The question was at which strain along [001] under uniaxial stress the density of Sb4Se3S3 (Pmc2_1) reached 5.22 g/cm³, within 0.01 g/cm³. We answered it with MACE-MPA-0+D3(BJ) calculations in MACE. Runs were possible only at 0, +1.2, +2.4 and +3.6 %.

First we tried +1.2 %. That gave 5.30 g/cm³. The current value was too high. The next step followed from the fact that stretching a crystal usually lowers its density. We chose +3.6 %. It gave 5.22 g/cm³. This was within the tolerance. The search stopped.